**Matching a desired static permittivity among crystals that contain nitrogen**

The task is to pick out, among 12 crystals that contain nitrogen, one with a static permittivity of 8, within 1. Each candidate is calculated in turn with PBEsol in VASP 6.6.1.

Each candidate's band gap has been calculated before, and those values are collected below.

```
candidate   structure  band gap (eV)
NaTiCuN2        P-4m2            1.1
ScInN2         Pmc2_1            1.7
HfSnN2F2        P-4m2            1.6
YSc2InN4         R-3m            0.6
Sc3Ga5N8        I-4m2            2.1
ScInN2          I-42d            1.9
Si2SnN4        P2_1/m            2.2
ScInN2          P-4m2            1.2
As2PN5             Cm            1.9
Ge3N4           I-43d            1.9
AlB5N6           P31m            4.9
Al2Ga3InN6      P-4m2            1.5
```

For crystals that contain nitrogen, previous calculations show that those with a larger band gap usually have a lower static permittivity, and the search makes use of this trend.

First in line is YSc2InN4, with a calculated static permittivity of 52.

Being too high, the result points towards a larger band gap, so AlB5N6 is tried next. Its band gap is 4.9 eV, and it yields 8.

The search ends with AlB5N6, which gives 8, close enough to 8, after two runs in all.